### Target mean nearest-neighbour distance of HfN (zinc blende): search over biaxial strain in the (001) plane

Calculations with PET-MAD-S 1.6 in UPET 0.3.1 were used to determine the biaxial strain in the (001) plane at which the mean nearest-neighbour distance of HfN (zinc blende) reaches 2.112 Å, within 0.001 Å. No settings other than -2.4, -1.2, 0, +1.2 and +2.4 % were considered in the calculations.

The search is started at +1.2 %, where 2.127 Å is obtained. The next run used −1.2 %, which gave 2.112 Å. This setting was chosen on the side indicated by physics, since stretching a crystal usually moves its atoms apart and the preceding value was too high. The target 2.112 Å is thereby reached within the tolerance, and no further runs were made.